Runs with DD-r2SCANH in VASP are used to find the pressure at which H5C9SClO (P-1) reaches a band gap of 2.646 eV. A deviation of up to 0.030 eV is accepted. The crystal structures were relaxed beforehand with r2SCAN+D3(BJ). Runs are possible only at 0, 1.5, 3 and 4.5 GPa.

First run: at 0 GPa, the value is 2.912 eV. The first run at an extreme setting gave a value that was too high. This leaves settings on one side only. We therefore try 1.5 GPa. The result is 2.665 eV. This is within the tolerance of the target, 2.646 eV. The search ends here, after two runs.